Dependence of the mean nearest-neighbour distance of TiNbN2 (P-6m2) on strain along [0001] under uniaxial stress

We searched for the strain along [0001] under uniaxial stress at which the mean nearest-neighbour distance of TiNbN2 (P-6m2) equals 2.149 Å to within 0.001 Å. All runs used PBEsol as implemented in Quantum ESPRESSO 7.5. No setting other than 0, +1, +2 and +3 % is accessible to the calculations.

The first run, at 0 %, gave 2.143 Å.

So far the result is too low. It is known that stretching a crystal usually moves its atoms apart. The search therefore moves to +1 %. There the value is 2.149 Å.

This lies within the tolerance of the target value. No further runs are needed.